Among 11 crystals that contain thorium, which one reaches a maximum zone-centre phonon frequency without LO shift of 492.7 cm⁻¹, within 20.0 cm⁻¹? Candidates are calculated one by one with PBEsol in the unnamed code. For each candidate, the volume per atom is available from earlier calculations:

| candidate | volume per atom (Å³) |
|---|---|
| ThGeS (I4/mmm) | 21.66 |
| ThCu2Ge2 (P4/nmm) | 17.15 |
| Th2PIO2 (P4mm) | 21.03 |
| ThPt2Ge2 (I4/mmm) | 18.79 |
| Th2SN2 (I4/mmm) | 18.99 |
| ThSi (P6_3/mmc) | 32.52 |
| ThB6 (Pm-3m) | 9.74 |
| ThCd2 (P6/mmm) | 24.38 |
| ThGeO4 (I4_1/a) | 12.61 |
| ThNi2P2 (P4/nmm) | 14.73 |
| ThSe (rock salt) | 25.32 |

For crystals that contain thorium, earlier results suggest that a larger volume per atom usually comes with a lower maximum zone-centre phonon frequency without LO shift, so the choice follows that trend.

First up is ThSe, which gives 197.5 cm⁻¹. The value falls short, so the choice falls on Th2SN2, which has a smaller volume per atom of 18.99 Å³. It gives 585.9 cm⁻¹. The last two results, joined by a straight line, reach the target at a volume per atom of about 20.51 Å³. So next is Th2PIO2, with 21.03 Å³, giving 485.0 cm⁻¹. It falls within the tolerance, so the crystal has been found.